This section determines the share of Zn replaced by Cd at which the maximum zone-centre vibration frequency of MgZnTe2 (P3m1) reaches 257.3 cm⁻¹, within 0.8 cm⁻¹, using PBEsol calculations in the unnamed plane-wave code. Calculations are available only at the settings 0, 33.3, 66.7 and 100 %.

The search begins at 0 %, where the result is 261.7 cm⁻¹. The value from the first run, made at the end of the available range, is too high. The search accordingly moves to the settings that remain on one side, beginning with 33.3 %, which gives 256.9 cm⁻¹. This value lies within the tolerance of the target, so the search stops here.